## Searching among crystals that contain oxygen for a wanted effective electron mass

Among 10 crystals that contain oxygen, we look for one with an effective electron mass of 1.3 mₑ, to within 0.1 mₑ. Calculations use PBEsol in Quantum ESPRESSO 7.5, one candidate per run. The candidates and their band gap, as found in earlier calculations, are these:

| candidate | structure | band gap (eV) |
|---|---|---|
| ZrTiGe2O6 | I4mm | 1.511 |
| LaScAl2O6 | I-42m | 3.114 |
| Ca4Sb2O | I4/mmm | 0.826 |
| ZrHfSiGeO8 | Pm | 2.489 |
| GaInO3 | R32 | 1.637 |
| LiTaO2 | P6_3/mmc | 1.912 |
| TiSnS2O2 | Cmmm | 0.304 |
| Li2CdSiO4 | C2/m | 2.304 |
| LaYV2O8 | I-4m2 | 3.009 |
| AlBi3O6 | Imm2 | 1.185 |

The choice is guided by earlier results for crystals that contain oxygen, where a larger band gap mostly went along with a larger effective electron mass.

We start with Li2CdSiO4. Its effective electron mass comes out as 0.4 mₑ. The result is below the target, which points to a crystal with a larger band gap. For LaScAl2O6, with a band gap of 3.114 eV, the value obtained is 1.3 mₑ. This crystal meets the target, and the search ends after two runs.